We want to find the thickness of a film with (010) faces at which PbF2 (Pnma) has a minimum direct gap of 6.651 eV, to within 0.020 eV, using PBE0@PBE calculations in GPAW. Before these calculations, all structures were relaxed with PBEsol. Calculations are available only at the following settings: 3.9, 5.8, 7.7 and 9.6 Å.

We begin at 9.6 Å and obtain 6.304 eV. The opening run was placed at the edge of the range of settings. Its result fell short of the target, which leaves only the settings on one side to explore. Moving to 5.8 Å gives 6.494 eV. Continuing in the same direction to 3.9 Å gives 6.652 eV, as the previous step had not gone far enough. That is close enough to the target of 6.651 eV, and the search stops.